Mean nearest-neighbour distance of V3Mn3Sn2 (P-6m2) as a function of share of V replaced by Ta

At which share of V replaced by Ta does the mean nearest-neighbour distance of V3Mn3Sn2 (P-6m2) reach 2.6902 Å, within 0.0080 Å? This is determined by calculations with PBEsol in VASP. No settings other than 0, 33.3, 66.7 and 100 % were considered in the calculations.

The value obtained in the first run, at 0 %, is 2.5321 Å.

A value that was too low was obtained in the first run, which used one of the two extreme settings. The remaining candidates all lay on one side, and 33.3 % was taken next. The result was 2.5684 Å.

The last step went the right way but not far enough, so 66.7 %, further on, is taken next. It gives 2.6307 Å.

A linear estimate through the last two results gives about 99 %. The closest available setting, 100 %, is used next and yields 2.6909 Å.

This value lies within the tolerance, so the search was concluded after four runs.

The following table lists every run described above, in the order of execution.

```json
[
  {"share replaced (%)": 0, "mean nearest-neighbour distance (Å)": 2.5321},
  {"share replaced (%)": 33.3, "mean nearest-neighbour distance (Å)": 2.5684},
  {"share replaced (%)": 66.7, "mean nearest-neighbour distance (Å)": 2.6307},
  {"share replaced (%)": 100, "mean nearest-neighbour distance (Å)": 2.6909}
]
```